Which of 12 crystals that contain indium has a mean nearest-neighbour distance of 2.488 Å, within 0.020 Å? The mean nearest-neighbour distance is calculated for one candidate at a time with r2SCAN in the unnamed code.

As a guide, the known values of the mean atomic mass are listed below for each candidate.

| candidate | mean atomic mass (u) |
|---|---|
| ScInO3 (R32) | 41.6 |
| AlGaIn2As4 (R3m) | 78.3 |
| AlGaInSb3 (Cm) | 96.1 |
| Al3Ga2InAsP5 (Cm) | 47.1 |
| Al2In3Sb4As (Imm2) | 96.0 |
| Ba2MgInSi2 (Pmm2) | 78.3 |
| In2S3 (I4_1md) | 65.2 |
| AlInAs2 (P-6m2) | 72.9 |
| InAgS2 (I-42d) | 71.7 |
| Ti3InC (Pm-3m) | 54.1 |
| GaInSiGeO7 (P1) | 36.1 |
| AlIn3P2N2 (Imm2) | 57.7 |

For crystals that contain indium, earlier results indicate that the mean nearest-neighbour distance is mostly larger when the mean atomic mass is higher. The search makes use of this.

1. The first candidate is GaInSiGeO7, with a mean nearest-neighbour distance of 1.743 Å.
2. The value falls short of the target, so we turn to a higher mean atomic mass and calculate AlGaIn2As4 (78.3 u), which yields 2.501 Å.

This crystal matches the target of 2.488 Å within the tolerance and is the one that was looked for.